# Search over pressure for a chosen lattice parameter c of ZrSnPb2O6 (R3m)

Question: at which pressure does the lattice parameter c of ZrSnPb2O6 (R3m) reach 14.3606 Å, within 0.0200 Å? Answered with PET-OMAD-S calculations in UPET 0.3.1. Only the settings 0, 2.5, 5 and 7.5 GPa are open for runs.

Initial setting 0 GPa gives 14.4682 Å. So far the result is too high. Because pressure usually shortens the lattice parameters, the search moves to 5 GPa. The result there is 14.2391 Å. From a linear estimate, the target lies at about 2.3 GPa. Running the nearest setting, 2.5 GPa: 14.3478 Å. That lies close enough to the target of 14.3606 Å, and the search stops here after three runs.

The table gives every run in the order it was carried out.

```
pressure (GPa)    c (Å)
0               14.4682
5               14.2391
2.5             14.3478
```